It is to be determined at which biaxial strain in the (001) plane the density of ZnPbP2 (I-42d) is 5.78 g/cm³, with a tolerance of 0.01 g/cm³. r2SCAN+rVV10 calculations in the unnamed code are used for this. The choice of setting is confined to 0, +1, +2 and +3 %, as runs cannot be performed anywhere else.

A first run was made at 0 %, giving 5.89 g/cm³.

With the value so far being too high, the search is moved towards +2 %, because stretching a crystal usually lowers its density. This run gives 5.78 g/cm³. The result lies within the tolerance of the target, and no further runs are made. In total, two runs were required.